# Tuning the volume per atom of Pb6Te3Se2S (C2/m) through the biaxial strain in the (001) plane

We look for the biaxial strain in the (001) plane that gives Pb6Te3Se2S (C2/m) a volume per atom of 30.632 Å³, within 0.030 Å³, using PET-OMAD-S calculations in UPET 0.3.1. The available runs cover 0, +1.2, +2.4 and +3.6 % and nothing in between.

Starting from 0 %, the calculation gives 30.372 Å³. The value so far is too low. Since stretching a crystal usually gives it more volume, the next setting to try is +2.4 %, which gives 30.837 Å³.

The last two results, joined by a straight line, suggest about +1.3 %. At +1.2 %, the nearest setting on offer, the value is 30.616 Å³. The run at +1.2 % gives 30.616 Å³, close enough to 30.632 Å³, and the search ends after three runs.